## How the band gap of PbTe (rock salt) depends on strain along [001] under uniaxial stress

We want the strain along [001] under uniaxial stress at which PbTe (rock salt) has a band gap of 1.163 eV, give or take 0.002 eV. I used HSE06@PBE in GPAW 26.7.0 to find it. The structures were not relaxed with the method used here. That step was done with PBE. At the moment the only settings I can compute are -2, -1, 0, +1 and +2 %.

I started at 0 %. That gives 1.143 eV. This is too low. I needed a second point to see the direction. At −2 % I get 1.077 eV. A straight line through the last two runs reaches the target at about +0.6 %. The nearest available setting is +1 %, which gives 1.157 eV. The direction was right, the distance too short. The next run, at +2 %, gives 1.162 eV. So the answer is +2 %, where the result is 1.162 eV. The search took four runs.